Among 14 crystals that contain chlorine, the one with a minimum direct gap of 6.015 eV, within 0.200 eV, was sought. The minimum direct gap was calculated for one candidate at a time with r2SCAN in VASP 6.6.1.

The candidates are listed below together with their formation energy, as determined in earlier calculations.

\begin{tabular}{lrr}
\hline
candidate & structure & formation energy (eV/atom) \\
\hline
Li2PtCl6 & Fm-3m & -1.091 \\
K2SnCl6 & P2\_1/c & -1.708 \\
Ag2PtCl6 & Fm-3m & -0.494 \\
BaCl2 & fluorite & -2.936 \\
K2PdBr3Cl & Amm2 & -1.491 \\
CaCl2 & Pnnm & -2.719 \\
LaCl3 & Fm-3m & -2.421 \\
CsCdCl3 & cubic perovskite & -1.771 \\
KCdCClO3 & P-6m2 & -1.654 \\
Cs2ZrCl6 & Fm-3m & -2.318 \\
Li6NCl3 & P-3m1 & -1.459 \\
Na3YCl6 & Fm-3m & -2.154 \\
Cs2SnBr4Cl2 & I4/mmm & -1.639 \\
RbKInAgCl6 & F-43m & -1.600 \\
\hline
\end{tabular}

In the search, use was made of the tendency, seen in earlier results for crystals that contain chlorine, of a higher formation energy to go mostly with a smaller minimum direct gap.

The search was begun with Na3YCl6, for which 4.668 eV was obtained. Too low a result led to the choice of a crystal with a lower formation energy, namely CaCl2 (-2.719 eV/atom), which yielded 6.063 eV. The result matches the target of 6.015 eV, and the search among the crystals was ended.